**Looking for the right formation energy among crystals of space group Pmm2**

The search here runs through 9 crystals of space group Pmm2, looking for a formation energy of -0.85 eV/atom within 0.05 eV/atom. Each candidate is calculated in turn with PBE, using VASP 6.6.1.

The table below lists the mean atomic mass of each candidate, known beforehand.

| candidate | mean atomic mass (u) |
|---|---|
| TaSnPbC | 129.72 |
| CoNi3PdPt3 | 115.83 |
| AlSb3P4 | 64.52 |
| TiZnSeC | 51.06 |
| LiNbSO | 36.98 |
| In3Ag3Sb2 | 113.95 |
| YSc3In2N6 | 44.79 |
| FeCuRe2 | 122.95 |
| RbLaAl2Ge2 | 70.60 |

Among crystals of space group Pmm2, a higher mean atomic mass has mostly gone together with a higher formation energy in earlier results, and that pattern guides the search.

A calculation for AlSb3P4 opens the search and yields 0.02 eV/atom. Above the target, then. Next in line is LiNbSO, chosen for its lower mean atomic mass of 36.98 u, and it gives -1.51 eV/atom. Going by a straight line through the last two results, the target should sit at a mean atomic mass of about 48.86 u. Next comes TiZnSeC (51.06 u), giving -0.19 eV/atom. A straight line through the last two results puts the target at a mean atomic mass of about 44.02 u. Of the candidates left, YSc3In2N6 comes nearest (44.79 u), and it gives -1.09 eV/atom. In the end, no crystal turned up. Between 44.79 u and 51.06 u is where the mean atomic mass of the sought crystal ought to fall, according to both the rule behind the search and the values obtained so far, but every candidate not yet tried lies outside that band. The best near miss was YSc3In2N6, at -1.09 eV/atom.